Aim: find the pressure at which AlP (zinc blende) has a minimum direct gap of 4.159 eV, within 0.007 eV. Method: G0W0@PBEsol, run in VASP 6.6.1. Crystal structures were relaxed with PBEsol before these calculations. The available settings are 0, 0.5, 1 and 1.5 GPa, and no others.

First run at 0 GPa: the result is 4.107 eV. 0.5 GPa comes next and gives 4.158 eV. The opening run, made at the end of the range, came out too low, which left only one direction to search. The result is within the tolerance. The search is complete after two runs.